Question: which of 13 films with (0001) faces has a work function of 4.636 eV, within 0.050 eV? The work function is calculated with r2SCAN in VASP 6.6.1, one candidate at a time.

From earlier calculations, the mean nearest-neighbour distance is known for every candidate. It is listed below.

```
candidate,crystal structure,film,mean nearest-neighbour distance (Å)
B(0001),R-3m,4.2 Å,1.704
Ti3N2(0001),R-3c,4.8 Å,1.943
Ag(0001),P6_3/mmc,11.7 Å,2.895
V3S4(0001),P6_3/m,8.0 Å,2.270
WMo2(0001),CdI2 type,13.6 Å,2.635
In(0001),hcp,15.8 Å,3.293
NbSi2(0001),P6_222,13.1 Å,2.569
Sb(0001),R-3m,18.4 Å,2.929
MoSi2(0001),P6_222,6.6 Å,2.512
Bi(0001),R-3m,7.8 Å,3.074
Ir3W(0001),P6_3/mmc,6.6 Å,2.649
Zr3N2(0001),R-3c,10.4 Å,2.179
Ni3S2(0001),R32,4.7 Å,2.175
```

The choice rests on earlier results for films with (0001) faces. In these, the work function mostly falls as the mean nearest-neighbour distance rises. For NbSi2(0001), the first candidate, the calculation gives 4.043 eV. The value falls short. The choice moves to a smaller mean nearest-neighbour distance: Ti3N2(0001), at 1.943 Å. It gives 4.655 eV. That is close enough to 4.636 eV. This crystal is the answer.